The biaxial strain in the (0001) plane that gives AuPd (R-3m) a chosen volume per atom

The target is a volume per atom of 16.104 Å³ for AuPd (R-3m), within 0.020 Å³. The setting to vary is biaxial strain in the (0001) plane. Each run uses PBEsol in VASP. The settings at which a calculation may be performed are restricted to 0, +0.8, +1.6 and +2.4 %.

At +0.8 %, the first run yields 15.852 Å³. So far the result was too low. It is known that stretching a crystal usually gives it more volume. That pointed to +1.6 % as the next setting. The run gave 15.979 Å³. A straight line through the last two runs reaches the target at about +2.39 %. The nearest available setting is +2.4 %. It gives 16.108 Å³. This result is within the tolerance. In total the search used three runs.